Which of 8 crystals that contain germanium has a minimum direct gap of 3.17 eV, within 0.08 eV? To find out, we calculate the minimum direct gap for one candidate after another with LAK in VASP. Structure relaxation was done separately with r2SCAN before the calculations shown here. The following table lists the mean atomic mass of all candidates, which is already available.

| candidate | structure | mean atomic mass (u) |
|---|---|---|
| Si3Ge5 | Pmm2 | 55.9 |
| Si5Ge6Sn | Cm | 57.9 |
| ZnGe2O5 | P-1 | 36.3 |
| SiGeSnS6 | Cc | 45.8 |
| SiGeSn2 | P-4m2 | 84.5 |
| CdGeO3 | R-3 | 46.6 |
| Cd4Si3GeN8 | P1 | 44.9 |
| Zn2GeSnO6 | C2/m | 41.8 |

The choice is guided by a pattern seen in earlier results for crystals that contain germanium: a higher mean atomic mass mostly comes with a smaller minimum direct gap. The first candidate is SiGeSnS6, and its minimum direct gap comes out as 2.63 eV. Because the result is too low, we choose ZnGe2O5 next, whose mean atomic mass of 36.3 u is lower. Its value is 3.22 eV. This is the crystal we were looking for, so the search ends here, after two runs.